We searched for the share of Si replaced by C that brings the maximum zone-centre vibration frequency of Si (diamond) to 487 cm⁻¹ within 40 cm⁻¹, using PBEsol in Quantum ESPRESSO 7.5. We can run at 0, 62.5, 87.5 and 100 % and at no other setting.

Starting at 100 %, we obtain 1310 cm⁻¹. Since the first run was already at an end of the range and came out too high, all remaining settings lie on one side. 62.5 % is next and gives 893 cm⁻¹. From a straight line through the last two runs, the estimate is 26 %. The run at 0 %, nearest to it, gives 509 cm⁻¹. That matches 487 cm⁻¹ within tolerance, so the search stops here, after three runs.